Which of the crystals of two elements comes closest to the target minimum direct gap

We have been working through 12 crystals of two elements to find one with a minimum direct gap of 9.4 eV, within 0.3 eV, by calculating the minimum direct gap of each candidate in turn with GLLB-SC in GPAW 26.7.0. Before these calculations, the crystal structures had been relaxed with r2SCAN. We started from the known mean atomic mass of all candidates, given in the table below.

\begin{tabular}{lrr}
\hline
candidate & structure & mean atomic mass (u) \\
\hline
Li3Sb & P6\_3/mmc & 35.6 \\
YN & P6\_3/mmc & 51.5 \\
Sn3N4 & I-43d & 58.9 \\
B2Te5 & I4/m & 94.2 \\
SrO & rock salt & 51.8 \\
As2Se3 & Pnma & 77.4 \\
SiGe7 & P-4m2 & 67.1 \\
Ge3N4 & P31c & 39.1 \\
BN & zinc blende & 12.4 \\
Nb2O5 & C2/c & 38.0 \\
ZnSe & P6\_3mc & 72.2 \\
AsF3 & Fm-3m & 33.0 \\
\hline
\end{tabular}

The selection was guided by the trend seen earlier for crystals of two elements, in which a higher mean atomic mass mostly comes with a smaller minimum direct gap.

The search opened with B2Te5, which gave 1.6 eV.

That was lower than wanted, so the search continued with Nb2O5, which has a lower mean atomic mass at 38.0 u. Its result was 5.1 eV.

As that fell short of the target, BN followed, a crystal with a lower mean atomic mass (12.4 u), and it gave 11.3 eV.

With the value above the target, we moved to AsF3, whose mean atomic mass of 33.0 u is higher, and found 5.4 eV.

No crystal matching the target of 9.4 eV was found. According to the rule that steered the search and the values computed so far, the wanted crystal would have a mean atomic mass somewhere between 12.4 u and 33.0 u, and the untried candidates all lie outside this window. The result closest to it was BN's, at 11.3 eV, after four runs in all.